The target is a minimum direct gap of 5.045 eV for BN (P6_3/mmc), within 0.010 eV, and the setting to be found is the strain along [1-100] under uniaxial stress. All runs use G0W0@PBE in VASP. Structural relaxation was done in advance with rev-vdW-DF2, and these calculations start from the relaxed structures. Runs are possible at 0, +1.2, +2.4 and +3.6 % and at no other setting.

Starting at +3.6 %, the calculation gives 4.912 eV. The starting setting sat at the edge of what is available, and the value it produced is too low. That leaves only settings on one side. Running +2.4 % next gives 4.994 eV. The straight line through the last two points crosses the target at about +1.7 %. Running at +1.2 %, the closest available setting, gives 5.051 eV. That result is close enough to 5.045 eV, and the search stops.